Crystals that contain calcium screened for a target volume per atom

Calculations with PBEsol (VASP) were run on one candidate after the other to find which of 14 crystals that contain calcium has a volume per atom of 18.8 Å³, with a tolerance of 1.0 Å³. The table that follows gives the mean atomic mass of each candidate, known in advance.

```
candidate,structure,mean atomic mass (u)
Ca3As2O8,R-3m,30.6
Ba2SrCaO8,Immm,44.2
Rb2CaHfSe4,C2/m,88.2
CaMg2S3,P-3m1,30.8
Ca2AuN,Cmcm,72.8
CaHgO2,R-3m,68.2
SrCaRu2O6,P4/mmm,42.6
Ca2AlAgTe4,I-42m,90.7
SrCa6Sn,P4/mmm,55.8
CaMnFeAs2,I-4m2,60.1
Ca3Hg3AsP2,P-6,95.4
BaCaSn2O6,P4/mmm,51.1
SrCaHfIrO6,I-4,59.4
SrCaRu2O6,Amm2,42.6
```

The choice of candidates was guided by earlier results for crystals that contain calcium, in which those with a higher mean atomic mass mostly show a larger volume per atom.

For CaMnFeAs2, the first candidate, the result is 16.7 Å³. Below target. Next is CaHgO2, chosen for its higher mean atomic mass (68.2 u), with the result 17.2 Å³. A straight line through the last two results puts the target at a mean atomic mass of about 94.1 u. Of the remaining candidates, Ca3Hg3AsP2 comes nearest (95.4 u) and gives 22.4 Å³. From a straight line through the two most recent results, the target corresponds to a mean atomic mass of roughly 76.6 u. The nearest remaining candidate, Ca2AuN (72.8 u), gives 19.2 Å³. The search thus ends with this crystal, which meets the target within the tolerance.